Which of 8 crystals that contain germanium has an effective hole mass of 0.07 mₑ, within 0.01 mₑ? We calculate the effective hole mass for one candidate at a time, with LDA in GPAW with local orbitals. All structures are first relaxed with rev-vdW-DF2. Only then do we compute the values. For each candidate, earlier calculations provide the band gap. We list these values below.

```
candidate    structure  band gap (eV)
Ge4TeSeS2           Pm            0.6
Ge2SeS          P2_1/m            0.9
Ge5Sn3Se5S3         Pm            0.6
Ge2SeS          Pmc2_1            0.9
Ge4TeSe3            Pm            0.5
Ge8Te2Se5S          Pm            0.4
Ge8Se7S             Pm            0.7
GeBi3SbTe7        P3m1            0.3
```

Earlier results for crystals that contain germanium show that those with a larger band gap mostly have a larger effective hole mass. We use this to guide the choice.

The first candidate is Ge5Sn3Se5S3. Its effective hole mass comes out as 0.36 mₑ. Too high. GeBi3SbTe7 has a smaller band gap, 0.3 eV. Its result is 0.07 mₑ. This crystal fits the target of 0.07 mₑ. We end the search here.